**Finding the pressure that gives AlN (wurtzite) its wanted density**

At which pressure does the density of AlN (wurtzite) reach 3.469 g/cm³, within 0.009 g/cm³? Calculations with r2SCAN+D4 in the unnamed plane-wave code answer this. The available runs use 0, 3, 6, 9 and 12 GPa, and nothing lies in between.

The first run, at 0 GPa, gives 3.297 g/cm³. The current result is too low. Since pressure raises the density, the next run moves to 3 GPa, which gives 3.343 g/cm³. A linear estimate from the last two runs puts the target near 11.2 GPa. We run the nearest available setting, 12 GPa, and obtain 3.471 g/cm³. The run at 12 GPa gives 3.471 g/cm³, which meets the target of 3.469 g/cm³. The search takes three runs.

The next table sums up the runs in the order in which the text describes them.

```
pressure (GPa)  density (g/cm³)
0                         3.297
3                         3.343
12                        3.471
```